# Searching among crystals with the zinc-blende structure for a given elastic constant C11

The task is to find which of 10 crystals with the zinc-blende structure has an elastic constant C11 of 178.04 GPa, within 7.00 GPa. The elastic constant C11 is calculated with LDA in GPAW 26.7.0, one candidate at a time.

We begin from the mean nearest-neighbour distance of the candidates, available from earlier calculations and listed below.

```
candidate  mean nearest-neighbour distance (Å)
ZrC                                      2.163
ZnS                                      2.290
ZnO                                      1.939
ZnTe                                     2.588
AlN                                      1.884
SnC                                      2.158
CdTe                                     2.765
CaTe                                     2.998
TiC                                      2.012
HfC                                      2.149
```

For crystals with the zinc-blende structure, previous results indicate that the mean nearest-neighbour distance and the elastic constant C11 tend to move in opposite directions, those with a larger mean nearest-neighbour distance mostly having a lower elastic constant C11. We use this to pick candidates.

First we calculate TiC, which gives 202.50 GPa. The result lies above the target. We therefore turn to a crystal with a larger mean nearest-neighbour distance, namely HfC (2.149 Å), and obtain 179.09 GPa. This crystal satisfies the search, which ends here after two runs.